We want a crystal with a volume per atom of 17.671 Å³, give or take 0.600 Å³, from a set of 10 crystals of space group R-3m. Each candidate gets its own PET-OMat-S calculation in UPET 0.3.1. The table below gives the mean atomic mass of each candidate, which is known beforehand.

| candidate | mean atomic mass (u) |
|---|---|
| K4BeAs2 | 45 |
| VGeN2 | 38 |
| ZnNiO2 | 39 |
| LiAl2AuPd4 | 85 |
| Y2ScAlN4 | 38 |
| Al2Cu5Pt | 71 |
| AgBiO2 | 87 |
| Ge5Te3Se2 | 90 |
| Pt3Te4 | 157 |
| Ni2Cu5 | 62 |

For crystals of space group R-3m, the mean atomic mass and the volume per atom have mostly risen together in earlier results. So we pick candidates with that in mind.

Candidate one is LiAl2AuPd4, which gives 14.737 Å³. The last result sits below the target. Next comes Ge5Te3Se2, with its higher mean atomic mass of 90 u, and it gives 25.288 Å³. The result is too high. We move to AgBiO2, whose mean atomic mass is lower at 87 u, and get 18.898 Å³. The search stops here without a match. Going by the results so far and the rule behind the search, the crystal we want should have a mean atomic mass between 85 u and 87 u, but none of the untried candidates falls in that range. The closest result was for AgBiO2, at 18.898 Å³.